Films that contain sulfur screened for a given electron affinity

The electron affinity was to come to 4.496 eV, within 0.080 eV, for one of 12 films that contain sulfur. The candidates were calculated singly with PBEsol in Quantum ESPRESSO.

The candidates, with their band gap from earlier calculations, were as follows.

```
candidate         crystal structure    film  band gap (eV)
Mg3TeSeS(11-20)                P3m1  10.6 Å          2.117
La2SO2(10-11)                 P-3m1   6.2 Å          3.113
Cu2SiSeS2(010)                 Imm2  16.5 Å          0.343
NaLaS2(110)                I4_1/amd   6.1 Å          1.922
Cd2HgSe2S(100)                 Imm2   4.3 Å          1.498
MgZnCd2S4(11-20)               P3m1  10.0 Å          2.064
HgS(10-10)                 wurtzite  10.8 Å          0.406
ZnCdHgS3(11-20)                P3m1   8.0 Å          1.420
ZrS2(010)                    P2_1/c  12.7 Å          0.715
ZnHgS2(11-20)                  P3m1   3.9 Å          2.186
GeS(11-20)                      R3m   3.8 Å          1.014
Hg2TeS(11-20)                   R3m   8.8 Å          0.657
```

The candidates were ordered using earlier results for films that contain sulfur: in those, a larger band gap mostly meant a smaller electron affinity.

First, HgS(10-10) was calculated: 5.078 eV.

Since the value exceeded the target, GeS(11-20), with its larger band gap of 1.014 eV, was taken next, giving 3.945 eV.

A straight line through the last two results put the target at a band gap of about 0.718 eV. Of the candidates left, ZrS2(010) came nearest, at 0.715 eV, and gave 3.424 eV.

Against the rule of thumb, ZrS2(010) took the result further from the target. The band gap was clearly not the only factor, and the search continued. Since the value fell short of the target, Hg2TeS(11-20), with its smaller band gap of 0.657 eV, was taken next, giving 4.506 eV.

This was the crystal that was sought, and the search stopped after four runs.